The search covers 9 crystals that contain hydrogen, and ends when a candidate with a maximum zone-centre phonon frequency without LO shift of 1055.1 cm⁻¹, within 20.0 cm⁻¹, is found. Each PBEsol calculation is done in SIESTA 5.4.2. For reference, the table below lists the bulk modulus of every candidate from previous calculations.

| candidate | structure | bulk modulus (GPa) |
|---|---|---|
| CsBaH3 | cubic perovskite | 18.1 |
| ScH2F | P4/mmm | 59.1 |
| TiCrH | Amm2 | 182.9 |
| YHF2 | P4/mmm | 59.6 |
| ScH2Cl | P6/mmm | 74.0 |
| LuH2Cl | P6/mmm | 66.7 |
| YH2Cl | P6/mmm | 64.5 |
| Na4LiH5 | I4/mmm | 25.8 |
| NaLi3H4 | Pmmm | 33.6 |

Earlier results for crystals that contain hydrogen show that those with a higher bulk modulus mostly have a higher maximum zone-centre phonon frequency without LO shift, which guides the choice of candidate.

The first candidate is NaLi3H4, with a maximum zone-centre phonon frequency without LO shift of 1134.2 cm⁻¹. As the result is too high, the search moves to a lower bulk modulus, choosing CsBaH3 (18.1 GPa). This gives 996.9 cm⁻¹. On a linear estimate, the target corresponds to a bulk modulus near 24.7 GPa. Among the remaining crystals Na4LiH5 is closest, at 25.8 GPa, and its result is 1097.5 cm⁻¹. The search ended without a match. Going by the results so far and the rule that guided the search, the wanted crystal should have a bulk modulus between 18.1 GPa and 25.8 GPa, but none of the untried candidates falls within that range. The closest result was that of Na4LiH5, at 1097.5 cm⁻¹.